Our aim was to tune the biaxial strain in the (001) plane until the density of CaSn3Se2S2 (P4/mmm) came within 0.02 g/cm³ of 5.18 g/cm³. All runs were done in the unnamed code with r2SCAN. Only the settings -2, -1, 0, +1 and +2 % were possible for the runs.

At 0 %, the result is 5.00 g/cm³. Our current value is too low. From physics we expect that stretching a crystal usually lowers its density. Following that, we chose -2 %, and it gave 5.17 g/cm³. That is within the tolerance, so the search stops here.